Which of 8 crystals that contain aluminium has a minimum direct gap of 1.251 eV, within 0.040 eV? We calculate the minimum direct gap for one candidate at a time, with PBE in Quantum ESPRESSO 7.5. We already know the volume per atom of every candidate from earlier calculations. Here they are.

```
candidate   structure  volume per atom (Å³)
ScAlCu2O4        P2/m                11.630
AlIn3N4         Pm-3m                12.028
Ga3AlN4         P-43m                11.477
AlInCu2Se4      P-3m1                24.872
ScAlCu2O4       P-3m1                11.649
AlBiO4         P3_221                16.667
Sc2Al2InN5       C2/m                10.617
AlCuO2       P6_3/mmc                10.275
```

Among crystals that contain aluminium, a larger volume per atom mostly goes with a smaller minimum direct gap, as earlier results show. This guides our next pick. Candidate one is AlIn3N4. The calculation gives 1.314 eV. The result lies above the target. The next candidate needs a larger volume per atom. We take AlBiO4 (16.667 Å³) and get 1.276 eV. So this crystal is the one we want. The search ends.